A search among crystals that contain aluminium for a chosen density of states near the Fermi level

Which of 11 crystals that contain aluminium has a density of states near the Fermi level of 0.585 states/eV per atom, within 0.020 states/eV per atom? The density of states near the Fermi level is calculated for one candidate at a time, with AM05 in Elk. Each crystal structure was first relaxed with r2SCAN, then used in these calculations. For every candidate, the mean atomic mass is known in advance:

```
candidate  structure  mean atomic mass (u)
AlNi            Cmcm                 42.84
MnAlNi2      Heusler                 49.83
AlAu       CsCl type                111.98
Al4CoNi3        Pmmm                 42.87
AlW             Cmmm                105.41
Al4CuIr         I422                 60.62
V2Al          I4/mmm                 42.96
AlRu       CsCl type                 64.03
MnAlCu2      Heusler                 52.25
TaAl            Cmmm                103.97
AlAu            Cmmm                111.98
```

The choice is guided by earlier results. In crystals that contain aluminium, a higher mean atomic mass mostly comes with a lower density of states near the Fermi level.

Candidate one is AlAu (CsCl type). Its calculated density of states near the Fermi level is 0.353 states/eV per atom. The value is below the target. Next is AlRu, with a lower mean atomic mass of 64.03 u. It gives 0.787 states/eV per atom. The value is above the target. Next is TaAl, with a higher mean atomic mass of 103.97 u. It gives 0.366 states/eV per atom. The search ends here without a match. From the results so far and the rule behind the search, the wanted crystal should have a mean atomic mass between 64.03 u and 103.97 u. None of the untried candidates falls in that range. The closest result came from AlRu, at 0.787 states/eV per atom.